Finding the strain along [110] under uniaxial stress that gives AlP (zinc blende) the wanted volume per atom

I want to find the strain along [110] under uniaxial stress at which AlP (zinc blende) has a volume per atom of 20.65 Å³, to within 0.01 Å³. The runs use PBEsol in VASP 6.6.1. For reference, the settings that can be run are -1, 0, +1 and +2 %. Values in between cannot be computed directly.

The run at 0 % comes out at 20.47 Å³. So far the result is too low. It is known that stretching a crystal usually gives it more volume. That points to +1 % as the next setting, and it gives 20.56 Å³.

A linear estimate from the last two points puts the target near +2.0 %. I run at +2 %, the closest setting, and get 20.65 Å³. The result is within the tolerance, so no further runs are needed. The search took three runs in total.